The target is a lattice parameter c of 6.3446 Å for TiBr4 (C2/c), with a tolerance of 0.0020 Å. We vary the share of Br replaced by S and compute each setting with PBE+D3(BJ) in VASP 6.6.1. The setup permits runs at 0, 4.17, 6.25 and 12.5 %. No intermediate or further settings enter the calculation.

Starting at 0 %, we find 6.2969 Å.

The value from the first run is too low. That run used an extreme setting, so the search moves to the one side left open and tries 6.25 %. The result is 6.3157 Å.

A straight line through the two latest runs points to about 15.9 %. The closest available setting, 12.5 %, returns 6.3436 Å.

The result meets the target of 6.3446 Å within the tolerance, so the search stops here.